### Matching a target mean nearest-neighbour distance among crystals of space group P2_13 that contain silicon

This brief searches 12 crystals of space group P2_13 that contain silicon for one whose mean nearest-neighbour distance is 2.2968 Å, to within 0.0080 Å. Each candidate is calculated in turn with PBEsol, using Quantum ESPRESSO.

The known values of the mean atomic mass for all candidates are as follows.

<table>
<tr><th>candidate</th><th>mean atomic mass (u)</th></tr>
<tr><td>PdSi</td><td>67</td></tr>
<tr><td>NiSi</td><td>43</td></tr>
<tr><td>CrSi</td><td>40</td></tr>
<tr><td>IrSi</td><td>110</td></tr>
<tr><td>FeSi</td><td>42</td></tr>
<tr><td>PtSi</td><td>112</td></tr>
<tr><td>RuSi</td><td>65</td></tr>
<tr><td>TcSi</td><td>63</td></tr>
<tr><td>ReSi</td><td>107</td></tr>
<tr><td>OsSi</td><td>109</td></tr>
<tr><td>CoSi</td><td>44</td></tr>
<tr><td>MnSi</td><td>42</td></tr>
</table>

Earlier results for crystals of space group P2_13 that contain silicon show that those with a higher mean atomic mass mostly have a larger mean nearest-neighbour distance. This guides the choice of candidates.

The first candidate is ReSi, and its mean nearest-neighbour distance comes out as 2.3942 Å.

Too high. A lower mean atomic mass should help, so PdSi (67 u) comes next and yields 2.5545 Å.

Against expectation, PdSi gives a value further from the target, so the mean atomic mass is only part of the picture. The search continues. To bring the value down, the search moves to a lower mean atomic mass. With 40 u, CrSi is chosen, and it gives 2.2852 Å.

The result lies below the target. The next candidate therefore has a higher mean atomic mass: CoSi, at 44 u, which gives 2.2959 Å.

At 2.2959 Å, CoSi is close enough to 2.2968 Å, so the search ends here after four runs.